The question here concerns HfZnF6 (Fm-3m): what biaxial strain in the (110) plane brings its volume per atom to 16.493 Å³, give or take 0.030 Å³? Calculations with PET-OMat-S, carried out in UPET 0.3.1, provide the answer. The settings available for the runs are limited to -3.6, -2.4, -1.2 and 0 %.

Starting at 0 %, we obtain 16.703 Å³.
The result up to this point is too high. It is known that stretching a crystal usually gives it more volume, so the setting has to be shifted accordingly, and with -2.4 % the calculation gives 16.317 Å³.
A straight line through the last two runs reaches the target at about -1.3 %. The nearest available setting is -1.2 %, and there the result is 16.509 Å³.
The run at -1.2 % gives 16.509 Å³, which meets the target of 16.493 Å³. In total, three runs were needed.

All of the calculations mentioned above appear in the table below, listed in the order in which they were run.

\begin{tabular}{lr}
\hline
strain (\%) & volume per atom (Å³) \\
\hline
0 & 16.703 \\
-2.4 & 16.317 \\
-1.2 & 16.509 \\
\hline
\end{tabular}